Picking out one of the point defects in crystals that contain boron by its defect formation energy

The question is which of 15 point defects in crystals that contain boron has a defect formation energy of 4.95 eV, within 0.30 eV. The defect formation energy is calculated for one candidate at a time with r2SCAN in VASP.

Earlier calculations already give the maximum shift of a host atom for every candidate, as listed here:

| candidate | crystal structure | defect | max. shift of a host atom (Å) |
|---|---|---|---|
| YNi2B2C | I4/mmm | C vacancy, cell of 29 atoms | 0.16 |
| B3AsP2 | Pmm2 | B vacancy (site 3 of 4), cell of 23 atoms | 0.07 |
| Al4BAs5 | R3m | Al vacancy (site 4 of 4), cell of 29 atoms | 0.25 |
| BAsO4 | I-4 | As vacancy, cell of 29 atoms | 1.01 |
| B13C2 | R-3m | C-on-B antisite (next to 5 B and 1 C), cell of 30 atoms | 0.12 |
| YB2C2 | P4/mbm | B interstitial, cell of 41 atoms | 0.17 |
| OsB2 | Pmmn | B vacancy, cell of 23 atoms | 0.09 |
| In2BAsP2 | I-4m2 | As-on-B antisite, cell of 30 atoms | 0.47 |
| Na3BN2 | P2_1/c | B vacancy, cell of 23 atoms | 1.69 |
| GaBN2 | P3m1 | N vacancy (next to 3 B and 1 Ga), cell of 35 atoms | 0.43 |
| NaMgBO3 | C2/c | O vacancy (5-fold site), cell of 35 atoms | 0.18 |
| LaCo2B2 | I4/mmm | La vacancy, cell of 24 atoms | 0.24 |
| Ni20Sn3B6 | Fm-3m | B vacancy, cell of 28 atoms | 0.03 |
| Al2InB5N8 | I-4m2 | Al-on-B antisite (4-fold site), cell of 32 atoms | 0.19 |
| InB4Sb4P | I-4 | In interstitial, cell of 31 atoms | 1.07 |

The choice of candidates is guided by earlier results for point defects in crystals that contain boron, in which a larger maximum shift of a host atom has mostly gone together with a higher defect formation energy. The search begins with the La vacancy in LaCo2B2, for which the defect formation energy is 3.64 eV. The result is too low, so a crystal whose maximum shift of a host atom is larger comes next. That is the As-on-B antisite in In2BAsP2 (0.47 Å), which gives -0.90 eV. This is a step away from the target for the As-on-B antisite in In2BAsP2, which the rule of thumb did not predict, so the maximum shift of a host atom is not the whole story. The search continues with the remaining candidates. Being too low, this calls for a candidate with a maximum shift of a host atom that is larger. The B vacancy in Na3BN2, at 1.69 Å, gives 5.13 eV. This crystal fits the requirement, so no further candidates need to be checked.